Which of 12 tin-doped crystals has a change in volume per atom of 3.10 %, give or take 0.08 %? To answer this, we calculate the change in volume per atom of one candidate after another, using rigid-ion Morse in LAMMPS.

The following table shows the distance to the site's neighbours for each candidate, as obtained in earlier calculations.

```
candidate   crystal structure                      defect  mean distance to neighbours (Å)
TiSi2O6                  C222  Sn-doped, cell of 36 atoms                             1.91
ZrO2                   P2_1/c  Sn-doped, cell of 24 atoms                             2.16
Zn2SiO4                 I-42d  Sn-doped, cell of 28 atoms                             1.91
TiO2                 P4_2/mnm  Sn-doped, cell of 24 atoms                             2.04
SiO2                 P4_2/mnm  Sn-doped, cell of 48 atoms                             1.98
Mg2SiO4                spinel  Sn-doped, cell of 56 atoms                             1.91
MgCoGeO4                 Imma  Sn-doped, cell of 28 atoms                             2.02
TiZnO3                    R-3  Sn-doped, cell of 40 atoms                             2.02
SrTiO3       cubic perovskite  Sn-doped, cell of 40 atoms                             2.03
Sc2Ge2O7                 C2/m  Sn-doped, cell of 33 atoms                             1.91
CaGe2O5                  Pbam  Sn-doped, cell of 32 atoms                             2.01
BaAl2Si2O8                P-3  Sn-doped, cell of 39 atoms                             1.89
```

The choice of candidates is guided by earlier results for tin-doped crystals, in which a larger distance to the site's neighbours mostly comes with a smaller change in volume per atom.

We begin the search with Sn-doped Mg2SiO4, obtaining a change in volume per atom of 2.54 %. The result lies below the target. Following the rule of thumb, we pick a crystal whose distance to the site's neighbours is smaller, namely Sn-doped BaAl2Si2O8 (1.89 Å), and obtain 3.14 %. This matches the target of 3.10 %, so the search stops after two runs.